For ZnCdTeSe (Pmm2), the biaxial strain in the (001) plane giving a phonon-limited electron mobility at 300 K in the strained plane of 834.76 cm²/(V s) within 2.00 cm²/(V s) is located with r2SCAN calculations in VASP 6.6.1. The mobility also draws on other calculations: HSE06 bands from VASP, and GGA electron–phonon couplings from Quantum ESPRESSO. The accessible settings are limited to 0, +1, +2 and +3 %.

The first run, at +3 %, gives 822.89 cm²/(V s). The first run, at the limit of the available settings, gave too low a value. Only the settings on one side are left, and +2 % is tried next: 835.44 cm²/(V s). This is within tolerance of the target, and the search ends.